# Finding the biaxial strain in the (001) plane that gives HgCdSe2 (Cm) the density we want

Which biaxial strain in the (001) plane gives HgCdSe2 (Cm) a density of 6.824 g/cm³, to within 0.007 g/cm³? We find out by calculating with PET-MAD-S 1.6+D3(BJ) in UPET 0.3.1. The runs are limited to -1.5, -0.75, 0, +0.75 and +1.5 %, and nothing in between.

Our first try is at -1.5 %, and it comes out at 6.859 g/cm³. Right now we are too high. Here the physics helps: stretching a crystal usually lowers its density. That points us to -0.75 %, which gives 6.822 g/cm³. Close enough: the result sits within the tolerance, so the search ends here. Interpolating between our runs, exactly 6.824 g/cm³ lies at about -0.791 %.